Target: a density of 4.826 g/cm³ for AlInAs2 (P-4m2), within 0.020 g/cm³. Setting varied: pressure. Method: LAK in VASP 6.6.1. Values are available at 0, 2, 4, 6 and 8 GPa. Other settings have no entries.

First run: at 0 GPa, 4.565 g/cm³. So far the result is too low. We know that pressure raises the density. This points to 2 GPa, which gives 4.701 g/cm³. By a straight line through the last two points, the target lies at about 3.8 GPa. Nearest setting: 4 GPa. Result: 4.827 g/cm³. This is within the tolerance. The search ends here.